Here is a search problem. For CdHgO2 (P4/mmm), at which biaxial strain in the (001) plane does the Fermi velocity come to 3.81 ×10⁵ m/s within 0.02 ×10⁵ m/s? The runs use PBEsol in FLEUR. The atomic positions and cell shapes were taken from a relaxation with PBE. Keep in mind that results can be obtained for 0, +0.8, +1.6 and +2.4 % only, so those are the settings we can check.

We start at +0.8 %. The result is 3.67 ×10⁵ m/s. Too low so far. To see which way the value moves, we make a second run at 0 %, which gives 3.55 ×10⁵ m/s.

A linear estimate from the last two runs puts the target at roughly +1.73 %. The nearest setting we can use is +1.6 %, which gives 3.81 ×10⁵ m/s. That is close enough to the target of 3.81 ×10⁵ m/s, and we can stop.